Target: a minimum direct gap of 5.95 eV, within 0.20 eV, among 10 crystals of space group R-3c. Candidates are calculated sequentially with AM05 in VASP 6.6.1. Structural relaxation was carried out separately, using PBEsol, before the properties were calculated. The table below gives the known mean atomic mass of every candidate.

| candidate | mean atomic mass (u) |
|---|---|
| Al2S3 | 30.03 |
| Ga2S3 | 47.13 |
| AlBO3 | 17.16 |
| ScBO3 | 20.75 |
| In2S3 | 65.16 |
| GaCl3 | 44.02 |
| LiTaO3 | 47.18 |
| GaBO3 | 25.71 |
| GaF3 | 31.68 |
| YAlO3 | 32.78 |

In earlier results for crystals of space group R-3c, crystals whose mean atomic mass is higher mostly have a minimum direct gap that is smaller. This trend steers the search.

The search starts with Ga2S3. Its minimum direct gap comes out at 0.73 eV. The last result is short of the target, so the search moves to AlBO3, which has a lower mean atomic mass (17.16 u). It returns 5.93 eV. This is the crystal the search was looking for, so it ends here.